Candidates from point defects in crystals that contain nitrogen for a required change in volume per atom

Which of 10 point defects in crystals that contain nitrogen has a change in volume per atom of 3.478 %, within 0.100 %? The change in volume per atom is calculated with PET-OMAD-S in UPET, one candidate at a time.

Distance to the site's neighbours for each candidate, from earlier calculations:

```
candidate   crystal structure                                                               defect  mean distance to neighbours (Å)
HfNbCN                    R3m  B-doped, +1.5% biaxial strain in the (0001) plane, cell of 28 atoms                           2.2585
YScAlN3                  P3m1                                                              3.7% Se                           2.5191
TaNb2N3                Pmn2_1                                                              16.7% S                           2.3772
V3Ga3N8                   P-6                                            C-doped, cell of 28 atoms                           1.9014
GaN               zinc blende                                           As-doped, cell of 54 atoms                           2.2413
Sc3InN                 P4/mmm                     16.7% O, −0.5% biaxial strain in the (001) plane                           2.2334
Ti4CN3                   R-3m                                                              16.7% O                           2.1730
SiGe4SnN8                  Pm                                                              6.25% S                           2.3081
WMoN2                    Pmm2                                            C-doped, cell of 32 atoms                           2.1690
Ti3Al2MoN2               P3m1                                            O-doped, cell of 32 atoms                           2.0846
```

Guide for the search: among point defects in crystals that contain nitrogen, the distance to the site's neighbours and the change in volume per atom have mostly risen together in earlier results, a larger distance to the site's neighbours going with a larger change in volume per atom.

Began with C-doped V3Ga3N8 and got 0.565 %. That is below the target. Moved to a larger distance to the site's neighbours with O-doped Ti3Al2MoN2, at 2.0846 Å. Result: -0.105 %. The result for O-doped Ti3Al2MoN2 runs counter to the rule and away from the target, which shows the distance to the site's neighbours is not all that matters. The search goes on. Going to a larger distance to the site's neighbours because the value is too low: SiGe4SnN8 with 6.25% S, distance to the site's neighbours 2.3081 Å, result 3.457 %. Match found: this is the crystal that was looked for. Search closed.